# Screening films that contain zinc for a target ionisation energy

There are 10 films that contain zinc. We need one with an ionisation energy of 4.968 eV within 0.050 eV. Each candidate is run separately with PBEsol in GPAW. Before these calculations, the structures were relaxed with r2SCAN. The candidates and their band gap, as found in earlier calculations, are as follows.

| candidate | crystal structure | film | band gap (eV) |
|---|---|---|---|
| ZnIn2Se4(101) | I-42m | 10.2 Å | 1.033 |
| ZnTe(110) | zinc blende | 8.7 Å | 1.861 |
| ZnBeCdSe3(11-20) | P3m1 | 5.9 Å | 2.059 |
| ZnHgTeSe(11-20) | P3m1 | 8.6 Å | 1.136 |
| Zn2CdS3(100) | Cmc2_1 | 5.9 Å | 2.619 |
| Zn2BeTeS2(010) | Imm2 | 5.9 Å | 1.102 |
| Zn2BeS3(11-20) | P3m1 | 5.5 Å | 2.612 |
| Zn2BeSe2S(11-20) | P3m1 | 9.5 Å | 2.360 |
| ZnSe(10-10) | wurtzite | 10.4 Å | 1.699 |
| ZnHg2Te3(010) | Imm2 | 20.6 Å | 0.371 |

The choice follows a trend seen in earlier results. For films that contain zinc, those with a larger band gap mostly have a higher ionisation energy.

ZnTe(110) is calculated first and gives 5.226 eV. Too high, so we look for a smaller band gap. ZnSe(10-10) has 1.699 eV. It gives 5.709 eV. For ZnSe(10-10) the result moved away from the target. The band gap is a rough guide only. We continue. With the result too high, a candidate with a smaller band gap is selected, namely ZnHg2Te3(010) at 0.371 eV. It yields 4.968 eV. The target was 4.968 eV. This crystal meets it, so the search stops.